The volume per atom of WS2 (R3m) as a function of biaxial strain in the (10-10) plane: locating the target

We want the biaxial strain in the (10-10) plane at which the volume per atom of WS2 (R3m) comes to 17.937 Å³, give or take 0.060 Å³, and we are finding it with optB88-vdW in CP2K. Only -2, -1, 0, +1 and +2 % are open to us as settings for the runs.

Starting from 0 %, we get 18.283 Å³. So far the result is too high. Since stretching a crystal usually gives it more volume, we moved to -1 % next, and that gave 17.978 Å³. This meets the target: -1 % gives 17.978 Å³, after two runs.